# A screen of films that contain zirconium by electron affinity

Which of 9 films that contain zirconium has an electron affinity of 4.2 eV, within 0.1 eV? The electron affinity is calculated with AM05 in SIESTA, one candidate at a time. All structures were first relaxed with PBEsol. Only then were the listed properties calculated, with a different method.

Earlier calculations give the band gap for every candidate, as listed below.

| candidate | crystal structure | film | band gap (eV) |
|---|---|---|---|
| ZrS2(001) | P2_1/c | 12.4 Å | 0.963 |
| BaCaZr2O6(100) | Imm2 | 8.8 Å | 3.537 |
| ZrO2(010) | Pnma | 3.4 Å | 4.253 |
| ZrGeSeO3(001) | – | 10 Å, Se at the surface | 0.299 |
| ZrGeO4(001) | – | 10 Å, O at the surface | 3.738 |
| ZrGeSO3(001) | – | 10 Å, S at the surface | 1.065 |
| Zr2N2O(001) | – | 8 Å, O at the surface | 1.663 |
| ZrHfO4(100) | Cmmm | 10.2 Å | 2.486 |
| ZrTiO4(001) | C2/m | 6.5 Å | 3.543 |

For films that contain zirconium, previous results suggest a simple guide: where the band gap is larger, the electron affinity is mostly smaller. The candidates are picked with this in mind.

1. For Zr2N2O(001), the first candidate, the calculated electron affinity is 3.6 eV.
2. Because this is too low, we try ZrS2(001), which has a smaller band gap (0.963 eV), and obtain 4.2 eV.

The search ends with this crystal, after two runs.